Among 8 crystals of space group Cm, I searched for one with a Young's modulus within 4.0 GPa of 150.7 GPa, calculating the candidates one at a time with PET-OMat-S in UPET 0.3.1.

Earlier calculations give the mean nearest-neighbour distance of all candidates, as listed below.

```
candidate    mean nearest-neighbour distance (Å)
Mg3Hg3SeS5                                 2.511
Al4Ni4CuIr                                 2.473
Ga4In2As3P3                                2.453
Zn3CdHgTe5                                 2.717
Si2GeSn5                                   2.667
MnFe2CoB2                                  2.135
Mg2ZnHgTe4                                 2.759
Ga2In2SbP3                                 2.480
```

For crystals of space group Cm, earlier results indicate that a larger mean nearest-neighbour distance mostly goes with a smaller value of Young's modulus, and I chose the candidates with this in mind.

My first calculation was for Mg2ZnHgTe4. The result is 37.1 GPa. The result lies below the target, so the next candidate was Mg3Hg3SeS5, with a smaller mean nearest-neighbour distance of 2.511 Å. Its result is 46.0 GPa. Since the result is too low, the next candidate has a smaller mean nearest-neighbour distance. I chose MnFe2CoB2 (2.135 Å), which gives 303.1 GPa. That is too high, so I turned next to a crystal with a larger mean nearest-neighbour distance: Al4Ni4CuIr, whose mean nearest-neighbour distance is 2.473 Å. It gives 150.1 GPa. This crystal is the one I was looking for.